Finding the biaxial strain in the (001) plane at which ZrTi3Si3Ge (Pm) reaches a chosen mean nearest-neighbour distance

This part asks at which biaxial strain in the (001) plane the mean nearest-neighbour distance of ZrTi3Si3Ge (Pm) comes to 2.4731 Å, with a tolerance of 0.0030 Å. To answer this, calculations were run with PET-OMat-S in UPET 0.3.1. It should be kept in mind that runs are possible only at -4.5, -3, -1.5 and 0 %.

The value at 0 %, the first setting tried, is 2.5391 Å.
At this stage the value is too high. Since stretching a crystal usually moves its atoms apart, the search moved to −1.5 %, and the calculation there gave 2.5158 Å.
Drawing a straight line through the last two results puts the target at about −4.2 %. The closest available setting is −4.5 %, and there the value is 2.4739 Å.
This meets the target of 2.4731 Å within the tolerance, and the search ends.